Zn2SiO4 (I-42d): the strain along [001] under uniaxial stress is sought at which the maximum zone-centre phonon frequency without LO shift equals 916.77 cm⁻¹ within 0.60 cm⁻¹. Runs use PBEsol in VASP. The available settings are limited to -3, -2, -1 and 0 %.

Starting at 0 %, the calculation gives 908.84 cm⁻¹. The first run used the setting at one end of the range, and its value came out too low. That leaves only the settings on one side, so -1 % is tried next. It gives 912.62 cm⁻¹.

A straight line through the last two runs reaches the target at about -2.1 %. The nearest available setting, -2 %, gives 916.37 cm⁻¹. This is within tolerance. The search ends.